The task is to determine the pressure that brings the lattice parameter a of V3Si (Pm-3n) to 4.655 Å, allowing a deviation of 0.006 Å. Each run is an r2SCAN calculation in GPAW. Consider only 0, 4, 8 and 12 GPa, since runs at any other setting are not possible here.

At 4 GPa, the calculation yields 4.668 Å.

The current result is too high. It is known that pressure usually shortens the lattice parameters. The search therefore moves to 8 GPa, which gives 4.640 Å.

No available setting meets the tolerance. The target 4.655 Å falls between the results for 4 GPa and 8 GPa, which are adjacent settings. The closest result is 4.668 Å, at 4 GPa. A straight line between the two results gives about 5.9 GPa for the target.